Target lattice parameter a for TaB (Cmcm): search over share of Ta replaced by V

The question for TaB (Cmcm) is which share of Ta replaced by V gives a lattice parameter a of 3.11 Å within 0.01 Å. Runs with r2SCAN in VASP settle it. Runs are possible only at 0, 25, 50, 75 and 100 %, so the answer is limited to these settings.

At 50 %, the first result is 3.17 Å. The first value is too high, and one point gives no direction. The run at 0 % returns 3.28 Å. A linear estimate from the last two runs puts the target near 77 %. We run at 75 %, the closest available setting, and obtain 3.11 Å. With this, the target is met and the search is complete.